Search among 9 sheets that contain bismuth for one with an ionisation energy of 5.4 eV, with a tolerance of 0.1 eV. The ionisation energy of each candidate is calculated in turn, with HSE06 in VASP. Before these calculations, all crystal structures had been relaxed with PBE.

Earlier calculations already give the band gap of every candidate, listed below.

```
candidate    band gap (eV)
Bi4TeS5                1.6
BiSb3Te4Se2            1.0
MnBi2Se4               1.4
BiBr3                  3.8
MnBi2Te2Se2            1.4
BiCl3                  4.3
BiSb5Te3Se6            1.2
InBi3Te3Se3            1.4
BiI3                   3.3
```

Previous data on sheets that contain bismuth link a larger band gap to a higher ionisation energy in most cases, and that steers which candidate comes next.

A first calculation on BiCl3 returns 8.5 eV. Above target, so the next pick is BiSb3Te4Se2, whose band gap, 1.0 eV, is smaller. Result: 5.4 eV. Found it. This crystal meets the tolerance after two runs.